To find the share of Bi replaced by Sb that gives PtBi2 (Pa-3) a volume per atom of 24.479 Å³ (within 0.200 Å³), I ran a series of PET-OMat-S calculations in UPET 0.3.1. Of all the settings one might want, only 0, 12.5, 62.5, 87.5 and 100 % can actually be computed.

Starting at 0 %, the calculation gives 26.638 Å³. At an end of the range, the first value was too high. There is nothing further out to try, so the search steps inward to 62.5 %, where the value is 24.560 Å³. That counts as a match for the target, and the search is finished after two runs.